We go through 11 crystals of space group Immm one at a time, computing the formation energy with PBE+U in VASP, until one lands within 0.08 eV/atom of -2.60 eV/atom. The table below gives the mean atomic mass, known in advance, for each candidate.

| candidate | mean atomic mass (u) |
|---|---|
| Sr2Ni3O5 | 43 |
| GdRuSiGe | 90 |
| Gd2ErAl9Pt2 | 80 |
| GdAl6Cu6 | 54 |
| PrGdAl4Ir2 | 99 |
| LaGd2Al4Au4 | 123 |
| Sr2Fe2CuO5 | 43 |
| GdNb2Fe10 | 69 |
| Cs6Gd4TlHg12 | 176 |
| NaTi4Co3O12 | 29 |
| SmEu2Ru6Sn5 | 118 |

The choice follows a trend from earlier results: in crystals of space group Immm, the mean atomic mass and formation energy mostly rise together, so a higher mean atomic mass points to a higher formation energy.

LaGd2Al4Au4 goes first, with a formation energy of -0.68 eV/atom. Since the value is too high, we try Sr2Ni3O5, which has a lower mean atomic mass (43 u). Result: -1.84 eV/atom. That is too high, so we move to a crystal with a lower mean atomic mass: NaTi4Co3O12, at 29 u. It gives -2.64 eV/atom. This is the crystal we want, and the search ends.